Calculations with rVV10 in VASP 6.6.1 are carried out on 14 crystals of three elements, one at a time, to find one with a bulk modulus of 17.9 GPa, within 2.0 GPa. The following table gives the volume per atom of each candidate, taken from previous calculations.

<table>
<tr><th>candidate</th><th>structure</th><th>volume per atom (Å³)</th></tr>
<tr><td>B2PN</td><td>P-6m2</td><td>12.64</td></tr>
<tr><td>WMoSe4</td><td>P-6m2</td><td>21.47</td></tr>
<tr><td>FeH2O2</td><td>P-3m1</td><td>8.34</td></tr>
<tr><td>CdCoSe2</td><td>P-4m2</td><td>24.43</td></tr>
<tr><td>NiH2O2</td><td>P-3m1</td><td>7.84</td></tr>
<tr><td>Si2SeS3</td><td>P-3m1</td><td>19.61</td></tr>
<tr><td>MgSc2Se4</td><td>R-3m</td><td>28.07</td></tr>
<tr><td>Hf2SeS3</td><td>Cm</td><td>23.53</td></tr>
<tr><td>Pb3I5Br</td><td>P3m1</td><td>42.02</td></tr>
<tr><td>Ga4TeSe3</td><td>P3m1</td><td>27.32</td></tr>
<tr><td>Hf3Te5Se</td><td>R3</td><td>30.81</td></tr>
<tr><td>PbZrO3</td><td>cubic perovskite</td><td>14.78</td></tr>
<tr><td>GeSnTe2</td><td>P4/mmm</td><td>31.38</td></tr>
<tr><td>MgAsSe3</td><td>R-3</td><td>25.64</td></tr>
</table>

For crystals of three elements, previous results indicate that the bulk modulus is mostly lower where the volume per atom is larger. The next candidate is chosen on this basis.

1. Starting with Ga4TeSe3, the result obtained is 29.5 GPa.
2. Since the result exceeds the target, the next candidate should have a larger volume per atom. Hf3Te5Se, at 30.81 Å³, is selected and yields 28.7 GPa.
3. Being above the target, this result points to a crystal with a larger volume per atom. GeSnTe2, whose volume per atom is 31.38 Å³, gives 43.2 GPa.
4. The result for GeSnTe2 moved away from the target, contrary to the rule of thumb, which shows that the volume per atom is not the only factor. The search continues. Since the result exceeds the target, the next candidate should have a larger volume per atom. Pb3I5Br, at 42.02 Å³, is selected and yields 16.7 GPa.

The value agrees with the target of 17.9 GPa within the tolerance, so this crystal is the one being looked for.